BaSrRuO4 (I4mm): finding the biaxial strain in the (001) plane that gives the wanted density

Here the goal is a density of 6.56 g/cm³ for BaSrRuO4 (I4mm), within 0.02 g/cm³, and the setting to vary is biaxial strain in the (001) plane. All runs use PBEsol in Quantum ESPRESSO 7.5. Keep in mind that calculations could only be done for -4.5, -3, -1.5 and 0 %.

At −1.5 %, the first calculation comes out at 6.69 g/cm³. Given that stretching a crystal usually lowers its density and that the result is too high, 0 % is next. That run returned 6.56 g/cm³. That is within tolerance of the target, so the search stops here.